At which biaxial strain in the (100) plane does TlTe (I4/mcm) have an in-plane stress of 0.626 GPa, to within 0.060 GPa? We address this with MACE-MPA-0 calculations in MACE 0.3.16. Calculations could be carried out at -2, -1, +1 and +2 % and at no other settings.

We begin at -2 %. The result is -0.592 GPa.

The result so far is too low. It is known that more stretching needs more tensile stress. The next run therefore uses -1 %. It gives -0.333 GPa.

By a linear estimate, the target lies at roughly +2.7 %. The run is made at +2 %, the nearest available setting. It returns 0.613 GPa.

The tolerance is met, and the search stops after three runs.